# The pressure needed for a chosen mean nearest-neighbour distance in CuRuWMo (Pmm2)

The question is at which pressure the mean nearest-neighbour distance of CuRuWMo (Pmm2) reaches 2.6623 Å, within 0.0010 Å. We answer it with PBEsol calculations in VASP 6.6.1. Any run has to use one of 0, 2.5, 5, 7.5 and 10 GPa. Settings in between are not available.

Starting from 7.5 GPa, we obtain 2.6398 Å. The current value is too low, and pressure usually brings the atoms closer together. So the next run uses 2.5 GPa. The result is 2.6547 Å. From the last two runs, a straight line gives about −0.1 GPa. Closest available is 0 GPa, which gives 2.6625 Å. That is inside the tolerance. No further runs are needed.